## Searching crystals that contain ruthenium for a given maximum atomic spin moment

To find which of 9 crystals that contain ruthenium reaches a maximum atomic spin moment of 2.286 μB (within 0.100 μB), I ran r2SCAN in Quantum ESPRESSO on one candidate after another. Before these calculations, the geometries had already been relaxed with PBE. From earlier calculations I already had the density of states near the Fermi level of each candidate:

\begin{tabular}{lrr}
\hline
candidate & structure & DOS within 0.2 eV of the Fermi level (states/eV per atom) \\
\hline
Ba2TaRuO6 & Fm-3m & 0.3 \\
CoRu & P-3m1 & 1.0 \\
Mn6PdRuN2 & P4/mmm & 0.7 \\
RuH3 & R-3c & 0.3 \\
MnCoNiRu & Pmmm & 1.1 \\
Co3RuSi4 & R3 & 0.5 \\
CoNiPdRu & Pmmm & 0.4 \\
CoNiPtRu & Pmmm & 0.4 \\
Ba2TiRuO6 & Fm-3m & 0.2 \\
\hline
\end{tabular}

I chose the next candidate using a trend from earlier results: for crystals that contain ruthenium, a higher density of states near the Fermi level mostly means a larger maximum atomic spin moment. The first candidate is MnCoNiRu, and its maximum atomic spin moment comes out as 3.516 μB. With the value too high, the next candidate is Mn6PdRuN2, with a lower density of states near the Fermi level (0.7 states/eV per atom). It yields 3.361 μB. This is too high, so a crystal with a lower density of states near the Fermi level is next: CoNiPdRu, with 0.4 states/eV per atom. It gives 2.255 μB. So this is the crystal I was looking for.